At what biaxial strain in the (001) plane does the volume per atom of Nb4AsP3 (C2) reach 16.95 Å³, to within 0.03 Å³? We answer this with calculations using r2SCAN in VASP 6.6.1. Calculations are possible at 0, +0.8, +1.6 and +2.4 %, but not at any setting in between.

Starting at 0 %, we obtain 16.33 Å³. The value so far is too low. Since stretching a crystal usually gives it more volume, the next setting should be +1.6 %, which gives 16.74 Å³. From a straight line through the two most recent points, the target lies near +2.42 %. At +2.4 %, the nearest available setting, the result is 16.95 Å³. This is within the tolerance, so the search stops here.